### Finding a target band gap among crystals of four elements

Among 9 crystals of four elements, we look for a band gap of 1.75 eV, to within 0.08 eV, running WC in GPAW for one candidate after another. Geometries come from an earlier relaxation with r2SCAN. The table below lists the mean atomic mass of each candidate, which is already known.

\begin{tabular}{lrr}
\hline
candidate & structure & mean atomic mass (u) \\
\hline
InCu3Ag2Sn2 & Pm & 94.83 \\
Mg2ScNbO6 & P4/mmm & 28.25 \\
Ga2TeSeS & Cc & 75.62 \\
Hf2TaNbN4 & P-6m2 & 85.86 \\
In2Ag2Au3Sb3 & Pm & 140.16 \\
CaSn2PbO6 & Fm-3m & 58.07 \\
NaLaTi2O6 & P4/mmm & 35.36 \\
BaSr2Ti3O9 & P4/mmm & 40.01 \\
TiSi2SnO8 & P3m1 & 29.23 \\
\hline
\end{tabular}

The choice is guided by earlier results for crystals of four elements: where the mean atomic mass is higher, the band gap is mostly smaller.

With Hf2TaNbN4 as the starting point, the result is 0.00 eV. With the value too low, TiSi2SnO8 is tried next for its lower mean atomic mass of 29.23 u. Result: 3.51 eV. Linear estimate: a mean atomic mass near 57.63 u. The closest remaining candidate is CaSn2PbO6 at 58.07 u, which yields 1.54 eV. That is too low, so a crystal with a lower mean atomic mass is next: BaSr2Ti3O9, whose mean atomic mass is 40.01 u. It gives 1.80 eV. The search ends here, after four runs: this crystal meets the target, 1.75 eV.